At which share of Ti replaced by Cr does the volume per atom of Ti8CN3 (C222) come to 9.638 Å³, within 0.200 Å³? Calculations with PBE in SIESTA are used to answer this. Only the settings 0, 12.5, 75 and 100 % were available for the runs.

The first run, at 75 %, gives 10.496 Å³.

The result lies above the target. To find out which way to move, the next run is made at 100 %, which gives 9.713 Å³. With this value inside the tolerance, the search stops after two runs.